Target: density of 4.83 g/cm³ ± 0.40 g/cm³ among 14 crystals that contain tantalum. Candidates are calculated one by one with vdW-DF-C09 in SIESTA. The mean atomic mass is already known for every candidate:

| candidate | structure | mean atomic mass (u) |
|---|---|---|
| TaNbP2 | P-6m2 | 83.95 |
| Ta3AlCo6Ir2 | Cm | 108.99 |
| BaTaO3 | cubic perovskite | 73.26 |
| TaNb2VO10 | Pm | 41.26 |
| TaVN2 | P3m1 | 64.98 |
| TaC | zinc blende | 96.48 |
| TaCo2Sn | Heusler | 104.38 |
| TaWO4 | P-6m2 | 71.46 |
| Ca2TaBiO6 | P2_1/c | 56.61 |
| Li2TaSbO6 | R-3 | 41.26 |
| TaRu3 | Cu3Au type | 121.04 |
| LaTa2AlO8 | Cm | 54.65 |
| Li2TaSbO6 | R3 | 41.26 |
| TaNb2PO10 | Pm | 39.84 |

In earlier results for crystals that contain tantalum, mean atomic mass and density mostly rise together: a higher mean atomic mass goes with a higher density. The next candidate is chosen on that basis.

The search starts at Li2TaSbO6 (R-3), which gives a density of 6.42 g/cm³.

To bring the value down, TaNb2PO10 is chosen for its lower mean atomic mass (39.84 u). Result: 5.09 g/cm³.

This crystal is the one that was looked for, and the search ends.